The mean nearest-neighbour distance of TaCu3S4 (P-43m) depends on the share of S replaced by Se. Target: 2.3163 Å, tolerance 0.0030 Å. Each run is a PBEsol calculation in VASP. The calculations cover 0, 25, 50, 75 and 100 %. No other settings are available.

Start at 50 %. Result: 2.3432 Å. Above target. We try 100 % to learn which way to move. It gives 2.4336 Å.

A straight line through the last two runs reaches the target at about 35 %. The nearest available setting is 25 %. It gives 2.3261 Å. The last step went the right way but not far enough. Next is 0 %, further on. It gives 2.3175 Å. The target was 2.3163 Å. This result is within the tolerance, so the search stops.